For ZnCd7S8 (P3m1), the minimum direct gap is to be brought to 2.692 eV within 0.007 eV by choosing the biaxial strain in the (11-20) plane. Runs use mBJ in VASP 6.6.1. The structures used here were relaxed in advance at the PBEsol level. Calculations are limited to -0.8, 0, +0.8 and +1.6 %.

Starting at 0 %, the value comes out at 2.757 eV.

The value is above the target. With only one run the direction is unclear, so +0.8 % is tried next, giving 2.692 eV.

This is close enough, and the search ends.